The pressure that gives ZrHfO4 (Pc) a chosen density

At what pressure does the density of ZrHfO4 (Pc) come to 8.106 g/cm³, within a tolerance of 0.030 g/cm³? Calculations with PBE in CP2K are used to find out. Calculations for this entry are available only at 0, 2.5, 5, 7.5 and 10 GPa.

The search begins at 0 GPa, where the result is 7.865 g/cm³.

So far the result is too low. It is known that pressure raises the density, so 5 GPa is the natural next step, and it gives 8.102 g/cm³. The value is close enough to the target of 8.106 g/cm³, which ends the search after two runs.